## Li2Se (antifluorite): finding the pressure that gives the wanted band gap

The question here is which pressure gives Li2Se (antifluorite) a band gap of 2.96 eV, within 0.01 eV. I calculated it with PW91 in VASP 6.6.1. I have 0, 1.5, 3 and 6 GPa to choose from when setting up runs, and nothing in between.

I started at 0 GPa, which gives 2.99 eV.

Since the starting setting was already an extreme one and the result was too high, I could only move in one direction. The next run, with 3 GPa, gives 2.92 eV.

The linear estimate from the last two points is about 1.3 GPa. I ran the closest available setting, 1.5 GPa, and got 2.96 eV.

The target of 2.96 eV is met within the tolerance, and the search stops.